Using WC in SIESTA, we search for the shear strain between [100] and [010] that gives FeAsS (P2_1/c) a mean nearest-neighbour distance of 2.2378 Å, within 0.0004 Å. The settings available for the runs were 0, +2.25, +4.5 and +6.75 %, and no others.

At 0 %, the first calculation gives 2.2385 Å. Our first run used the outermost setting there is, and the value it gave is too high. That leaves just one side to explore, so we move on to +2.25 %, which yields 2.2376 Å. Since the result now agrees with the target within the tolerance, no further runs are needed.